BaS (rock salt): adjusting pressure to reach a required volume per atom

The task is to find the pressure at which BaS (rock salt) has a volume per atom of 30.8 Å³, to within 0.1 Å³. Calculations with LDA, run in Quantum ESPRESSO, are used for this. Calculations are available only at the following settings: 0, 0.5, 1 and 1.5 GPa.

We begin at 0 GPa, which yields 31.0 Å³. So far the value is too high. It is known that pressure lowers the volume per atom. The search therefore moves to 0.5 GPa, with the result 30.7 Å³. The result lies within the tolerance of the target value, and the search stops after two runs. By interpolation between the runs, the exact target of 30.8 Å³ would lie at about 0.333 GPa.